The volume per atom of LiInO (P4/mmm) was to be brought to 13.37 Å³, within 0.03 Å³, by choice of the biaxial strain in the (110) plane. The runs used PBEsol in VASP 6.6.1. Runs were possible only at the following settings: 0, +1.5, +3 and +4.5 %.

The run at 0 % came first and gave 13.23 Å³. The result up to this point was too low, and stretching a crystal usually gives it more volume. The search therefore went on with +3 %, which gave 13.56 Å³.

From the last two runs, a linear estimate pointed to about +1.3 %. At +1.5 %, the nearest setting available, the result was 13.38 Å³. The value lay within the tolerance, which ended the search.